Let's find, for CaVAsO6 (Cm), the biaxial strain in the (001) plane at which the strain normal to the plane is 0.298 %, allowing 0.080 % either way. The calculations are done with PET-OMAD-S in UPET 0.3.1. Here the choice is fixed in advance: a run is possible at -1, -0.5, +0.5 and +1 % and at no other setting.

First we try +0.5 %, which gives -0.491 %. With the value too low, and given that a crystal that is stretched in a plane usually gets thinner across it, the next setting to try is -0.5 %. It gives 0.283 %. That is within the tolerance, so we stop.